At which thickness of a hydrogen-capped film with (111) faces does the band gap of Si (diamond) reach 1.196 eV, to within 0.030 eV? Calculations with PBE in SIESTA can answer that. The calculations can only be run at a fixed set of settings: 6.3, 9.4, 12.6 and 15.7 Å.

At 15.7 Å, the starting point, the result is 0.946 eV. A shortfall at the very edge of the range tells us where not to look. The search therefore continues on the one remaining side with 12.6 Å, which returns 1.036 eV. Closer, but not close enough. Pushing on to 9.4 Å gives 1.177 eV. Close enough: the search is complete.

The table that follows gathers every run in this search, from first to last.

```
thickness (Å)  band gap (eV)
15.7                   0.946
12.6                   1.036
9.4                    1.177
```